We have 13 sheets that contain platinum and want one with an ionisation energy of 5.700 eV, give or take 0.040 eV. Each candidate gets its own rev-vdW-DF2 calculation in Quantum ESPRESSO.

The table below shows the band gap of every candidate, taken from earlier calculations.

```
candidate,form,band gap (eV)
PtSnSe2S2,3 layers,0.87
PtSnSe4,3 layers,0.40
PtSeS,single layer,1.43
PtSnS4,single layer,1.17
PdPtS4,2 layers,0.25
NiPtO4,single layer,0.63
PtSn2S6,single layer,1.42
PdPt3S8,2 layers,0.65
PtS2,4 layers,0.53
PtSnP2Se6,single layer,0.99
ZnPtO2,3 layers,0.72
Pt3Se4S2,2 layers,0.47
PtSe2,2 layers,0.30
```

Among sheets that contain platinum, a larger band gap mostly goes with a higher ionisation energy, according to earlier results. The search uses this to pick its next candidate. PtSe2 goes first, with an ionisation energy of 5.136 eV. The result falls short. The next candidate, NiPtO4, has a larger band gap of 0.63 eV and yields 7.569 eV. Drawing a straight line through the latest two points, we expect the target at a band gap of about 0.38 eV. PtSnSe4, with 0.40 eV, is the nearest choice and returns 5.588 eV. On a straight line, the target sits at a band gap around 0.41 eV. We pick Pt3Se4S2, whose band gap of 0.47 eV comes closest, and obtain 5.358 eV. Pt3Se4S2 goes the wrong way, which shows that the band gap alone does not decide the outcome. We carry on. To raise the value, we try PtS2, with a band gap of 0.53 eV, which is larger. It returns 5.691 eV. This crystal fits the target, and the search finishes after five runs.